# Screening crystals of space group P2_1/c that contain oxygen for a wanted value of shear modulus

I want to find, among 11 crystals of space group P2_1/c that contain oxygen, one with a shear modulus of 66.28 GPa within 1.00 GPa. Each candidate is calculated separately with SevenNet-0+D3(BJ) in SevenNet.

The table below shows the volume per atom for every candidate, taken from earlier calculations.

| candidate | volume per atom (Å³) |
|---|---|
| ScAl2BiO6 | 11.98 |
| ScAl2InO6 | 10.96 |
| SrLa2ZrO6 | 15.70 |
| CaLa2ZrO6 | 14.50 |
| LuScAl2O6 | 11.05 |
| MgNb2O6 | 11.58 |
| Sc2ZnSiO6 | 9.76 |
| YScAl2O6 | 11.44 |
| La2ZrPbO6 | 16.41 |
| LaScAl2O6 | 12.22 |
| YTaO4 | 13.27 |

Among crystals of space group P2_1/c that contain oxygen, a larger volume per atom has mostly gone with a lower shear modulus in earlier results, and this guides my choice.

For MgNb2O6, my first candidate, I obtain 58.35 GPa.

Too low. I move to a smaller volume per atom and choose Sc2ZnSiO6 (9.76 Å³), which gives 71.69 GPa.

A linear estimate from the last two results gives a volume per atom of about 10.50 Å³. The closest remaining candidate is ScAl2InO6 (10.96 Å³), which yields 66.32 GPa.

This crystal is the answer, and I need no further candidates.